**Finding a crystal with a given volume per atom among crystals that contain titanium**

Calculations with BLYP (VASP) were run on one candidate after the other to find which of 9 crystals that contain titanium has a volume per atom of 8.71 Å³, with a tolerance of 0.30 Å³.

Already available for all candidates is the mean atomic mass, as listed here.

| candidate | structure | mean atomic mass (u) |
|---|---|---|
| BaTiO3 | Amm2 | 47 |
| TiAl | WC type | 37 |
| TiAs | P4/mmm | 61 |
| TiB2 | P6/mmm | 23 |
| TiSi2 | Immm | 35 |
| TiC | rock salt | 30 |
| TiO2 | P4_2/mnm | 27 |
| TiSi2 | Fddd | 35 |
| TiPd | P4/mmm | 77 |

Earlier results for crystals that contain titanium show that those with a higher mean atomic mass mostly have a larger volume per atom. This trend guided the choice of candidates.

The first candidate is TiSi2 (Fddd), with a calculated volume per atom of 15.00 Å³.

Too high. A crystal with a lower mean atomic mass is chosen, TiB2 (23 u), and gives 8.81 Å³.

This matches 8.71 Å³ within the tolerance, and the search ends with this crystal.